We search 12 films that contain oxygen for a band gap of 4.92 eV, allowing a deviation of 0.20 eV. The calculations, one candidate at a time, use PBE+D4 in CP2K.

For every candidate the mean nearest-neighbour distance is known from earlier calculations, and the table below summarises these values.

| candidate | crystal structure | film | mean nearest-neighbour distance (Å) |
|---|---|---|---|
| KBrO3(11-20) | R3m | 11.8 Å | 1.92 |
| Zn3SeO2(10-10) | – | 8 Å, Se at the surface | 2.04 |
| MgO(11-20) | P6_3/mmc | 5.2 Å | 2.00 |
| Li2In2S3O(11-20) | – | 8 Å, O at the surface | 2.21 |
| SiO2(001) | rutile | 6.7 Å | 1.71 |
| Zn3SO2(10-10) | – | 8 Å, S at the surface | 2.02 |
| Al2O3(0001) | R-3c | 8.7 Å | 1.80 |
| Zn3TeO2(10-10) | – | 8 Å, Te at the surface | 2.08 |
| Bi2TeO2(101) | I4/mmm | 3.8 Å | 2.35 |
| CaSO4(110) | F-43m | 6.0 Å | 1.62 |
| Bi2SeO2(101) | I4/mmm | 3.7 Å | 2.31 |
| ZnO(10-10) | – | 8 Å, O at the surface | 1.92 |

Earlier results for films that contain oxygen show that those with a larger mean nearest-neighbour distance mostly have a smaller band gap, and we use this to guide the choice of candidates.

We begin the search with Zn3SO2(10-10), obtaining a band gap of 0.00 eV. Because the value is below the target, we look for a smaller mean nearest-neighbour distance and take SiO2(001) (1.71 Å). Its result is 2.33 eV. That falls short of the target, so we move to CaSO4(110), which has a smaller mean nearest-neighbour distance of 1.62 Å. The calculation gives 5.01 eV. The search among the crystals is complete, since this one meets the target of 4.92 eV.